Search over biaxial strain in the (0001) plane for the band gap of Be3Cd3Se5S (P3m1)

Calculations with HSE06@PBE in GPAW were used to find the biaxial strain in the (0001) plane at which the band gap of Be3Cd3Se5S (P3m1) came to 1.68 eV, to within 0.03 eV. Structural relaxation had been done beforehand with PBE. Runs were available for -4.5, -3, -1.5 and 0 %, and only for these.

The first run, at 0 %, gave 1.77 eV. With the first run at the end of the range and its value too high, only one direction was left to search. The run at -3 % followed and returned 1.40 eV. With the target between the values at -3 % and 0 %, the setting -1.5 % was chosen from between them. It gave 1.61 eV. Between the neighbouring settings -1.5 % and 0 %, the results bracketed the target of 1.68 eV, yet neither lay within the tolerance. The nearer of the two was -1.5 %, at 1.61 eV. Interpolating in a straight line gave about -0.8 % for the target.